The question here is which of 15 crystals of four elements has an effective electron mass of 0.656 mₑ, within 0.050 mₑ. I calculated the effective electron mass for one candidate at a time with r2SCAN+rVV10 in the unnamed code. I list below the minimum direct gap of the candidates, as known from earlier calculations.

| candidate | minimum direct gap (eV) |
|---|---|
| Bi4Sb2Te8S (C2/m) | 0.4 |
| Mg2TaAlO6 (Fm-3m) | 2.4 |
| Ga3InTeSe3 (P3m1) | 0.8 |
| LuPbAsI2 (P-6m2) | 1.2 |
| SiGeSn2O8 (Cmmm) | 2.4 |
| SrSc2HfO6 (Imm2) | 4.5 |
| Ba2ZrGeO6 (Amm2) | 3.3 |
| Cs2TiBr3Cl3 (R3m) | 2.0 |
| RbY2CuS4 (Cmcm) | 1.3 |
| ScZnInO4 (R3m) | 2.3 |
| GaInSeS2 (Cmc2_1) | 2.1 |
| Bi3SbTe5Se (Cm) | 0.5 |
| Zn4CdSe2S3 (R3m) | 1.8 |
| HfAl2PbO6 (R32) | 3.6 |
| HgSnPb4S6 (P-3m1) | 0.5 |

Earlier results for crystals of four elements show that those with a larger minimum direct gap mostly have a larger effective electron mass, and I used this to guide the choice.

A first calculation for HgSnPb4S6 gave 0.183 mₑ.

This is too low, so I turned to a crystal with a larger minimum direct gap: RbY2CuS4, whose minimum direct gap is 1.3 eV. It gave 0.666 mₑ.

The calculation for RbY2CuS4 gave 0.666 mₑ, which meets the target of 0.656 mₑ.